# Using the share of Ru replaced by Fe to reach a given lattice parameter c for Ti4NiRu5 (P4/mmm)

The task is to find the share of Ru replaced by Fe at which Ti4NiRu5 (P4/mmm) has a lattice parameter c of 14.941 Å, within 0.006 Å. The calculations are carried out with PET-OMat-S in UPET. The runs are restricted to 0, 5, 10 and 20 %, and no other settings can be used.

We start at 5 %, which gives 14.919 Å. The result is below the target. To find which way to go, we make a second run at 20 %, which gives 14.817 Å. From a straight line through the two most recent points, the target lies near 1.8 %. At 0 %, the nearest available setting, the result is 14.942 Å. As this falls within the tolerance, we stop the search, having made three runs in total.